**Screening crystals of space group Cmmm for a given volume per atom**

We searched 11 crystals of space group Cmmm for one with a volume per atom of 14.646 Å³, to within 0.400 Å³. Candidates were calculated one after the other with PET-OMAD-S in UPET.

The following table gives the known mean atomic mass of each candidate.

| candidate | mean atomic mass (u) |
|---|---|
| Ti3NbN4 | 37 |
| Y2Sc4AlGaN8 | 35 |
| Ga2CdAs2 | 80 |
| TiW7 | 167 |
| BaNaAl8 | 38 |
| AlMo | 61 |
| TiSO | 32 |
| W2MoS9 | 63 |
| NbSi | 60 |
| Nb5Ga13 | 76 |
| Ti2NbRu3 | 82 |

In earlier results for crystals of space group Cmmm, the mean atomic mass and the volume per atom mostly rise together, so that a higher mean atomic mass goes with a larger volume per atom. We use this to pick candidates.

A first calculation for Nb5Ga13 gives 15.658 Å³. Too high a value calls for a lower mean atomic mass. The next candidate is W2MoS9, at 63 u, and it gives 26.986 Å³. The result for W2MoS9 moved away from the target, against the rule of thumb, so the mean atomic mass is not all that matters here. The search continues nonetheless. Since the result is too high, we moved to a lower mean atomic mass and calculated TiSO (32 u), obtaining 13.951 Å³. The linear estimate based on the last two results is a mean atomic mass of about 34 u. We therefore calculated Y2Sc4AlGaN8, whose mean atomic mass of 35 u is the closest among those left, and obtained 11.525 Å³. With Y2Sc4AlGaN8, the result went the wrong way, which means the mean atomic mass is not all that counts. We nevertheless continue the search. Since the result is too low, we moved to a higher mean atomic mass and calculated AlMo (61 u), obtaining 14.889 Å³. With this result, the crystal is identified after five runs.